Candidates: 13 crystals of space group R-3 that contain oxygen. Wanted: a shear modulus of 32 GPa, tolerance 3 GPa. The shear modulus is computed candidate by candidate with SevenNet-l3i5 in SevenNet.

The following table gives the mean nearest-neighbour distance of each candidate. All values come from earlier calculations.

| candidate | mean nearest-neighbour distance (Å) |
|---|---|
| Lu2ScAlO6 | 1.9991 |
| LiBiO3 | 2.1236 |
| Sr2LaTaO6 | 2.1572 |
| Ti2MnCdO6 | 1.9515 |
| Sc2SnPbO6 | 2.1151 |
| La2SnPbO6 | 2.2048 |
| ZnIn2GeO6 | 1.9911 |
| Li2NbSbO6 | 2.0058 |
| Sc3GaO6 | 2.0494 |
| Y2ScAlO6 | 2.0082 |
| Li2NbAsO6 | 1.9037 |
| HfNiO3 | 2.0359 |
| K2LiOs2O6 | 2.1580 |

The search relies on earlier results for crystals of space group R-3 that contain oxygen. In these, the shear modulus is mostly lower where the mean nearest-neighbour distance is larger. The search starts with Y2ScAlO6, which gives 68 GPa. The value is too high, so the search moves to a larger mean nearest-neighbour distance. LiBiO3 has 2.1236 Å, and its result is 17 GPa. The two latest results on a straight line point to a mean nearest-neighbour distance near 2.0897 Å. Of the remaining crystals, Sc2SnPbO6 is closest, with 2.1151 Å. It gives 54 GPa. No crystal found. Expected mean nearest-neighbour distance: between 2.1151 Å and 2.1236 Å, going by the results and the rule used to guide the search. No candidate left to try lies in that interval. Best result was LiBiO3, with 17 GPa.